The task is to find a crystal with an elastic constant C12 of 30 GPa, within 6 GPa. There are 12 crystals of space group P3m1 to choose from. We calculate them one by one with PBEsol in the unnamed code. We already have the mean nearest-neighbour distance for all candidates from earlier calculations. They are listed below.

```
candidate    mean nearest-neighbour distance (Å)
Ga2In4As3N3                               2.2120
HfWN                                      2.1499
AgRhIr2                                   2.6762
Nb2V2CN3                                  2.1098
Ga3SbAs2                                  2.4785
TiMo2SiC4                                 1.9727
ZrHf2CN2                                  2.2520
Mg3TeSeS                                  2.5610
V3WSi2C2                                  2.1616
Ti3NbAl2N2                                2.2605
AlIn5Sb3As3                               2.6605
Pb4TeSe2S                                 2.9223
```

The mean nearest-neighbour distance helps us here. In earlier results for crystals of space group P3m1, crystals with a larger mean nearest-neighbour distance mostly had a lower elastic constant C12.

First we calculate V3WSi2C2. Its elastic constant C12 is 140 GPa. The result is too high. A crystal with a larger mean nearest-neighbour distance should help. We choose AlIn5Sb3As3, at 2.6605 Å, and get 34 GPa. The result is close enough to 30 GPa, and the search stops here.